## Locating a chosen band gap among crystals that contain gallium

We ask which of 9 crystals that contain gallium has a band gap of 0.542 eV, within 0.100 eV. We compute the band gap for one candidate at a time with TM in VASP 6.6.1. We list the candidates together with their known mean atomic masses.

```
candidate         structure  mean atomic mass (u)
Ga2BiSb               P-4m2                   118
AlGa2N3                Imm2                    35
GaAuTe2               I-42d                   130
GaN                wurtzite                    42
GaSb            zinc blende                    96
Ga2CuPS2              I-4m2                    50
Ga2O3                  R-3c                    37
Al2GaCd3Bi3Te3           Cm                   123
AlGaRu                 Fdd2                    66
```

The choice of candidates follows a trend in earlier results for crystals that contain gallium. There, a higher mean atomic mass mostly comes with a smaller band gap. The first candidate is GaN. Its band gap comes out as 1.885 eV. The result is too high. We therefore pick a crystal with a higher mean atomic mass: GaSb, at 96 u. It gives 0.367 eV. The result undershoots. A lower mean atomic mass should help, so we take AlGaRu (66 u). It returns 0.194 eV. The result for AlGaRu moved away from the target, against the rule of thumb. The mean atomic mass is therefore not the only factor. The search continues. Since the value is below the target, we try Ga2CuPS2, with a lower mean atomic mass of 50 u. This gives 0.588 eV. It matches 0.542 eV within the tolerance. The search ends after four runs.